We want the pressure at which the minimum direct gap of LiBr (rock salt) reaches 7.363 eV, within 0.030 eV. HSE06 calculations in Quantum ESPRESSO 7.5 answer this. The geometries are those relaxed with PBEsol, not with the method used for the values. The runs exist for 0, 5, 10 and 15 GPa, and for no other settings.

The first run, at 10 GPa, gives 7.306 eV. The value is too low. One run does not show which way to go, so we try 5 GPa. It gives 7.009 eV. Wrong direction. We switch to 15 GPa on the other side and get 7.384 eV. This meets the target of 7.363 eV. The search ends. Between the runs, exactly 7.363 eV lies at about 13.65 GPa.